The aim was to find the share of Cd replaced by Mg for which ZnCd3Te4 (Cm) has a volume per atom of 31.787 Å³, to a tolerance of 0.020 Å³. Calculations were carried out with LDA in CP2K 2026.2. Runs are available at 0, 33.3, 66.7 and 100 % and at no other settings.

The search started at 100 %, where the value obtained was 31.547 Å³. An extreme setting was used for the first run, and its value fell short of the target. The remaining candidates therefore all lay to one side of it. Moving to 33.3 % gave 31.798 Å³. With this value inside the tolerance, the search was concluded. Interpolating the results, a value of exactly 31.787 Å³ would be expected at approximately 36.2 %.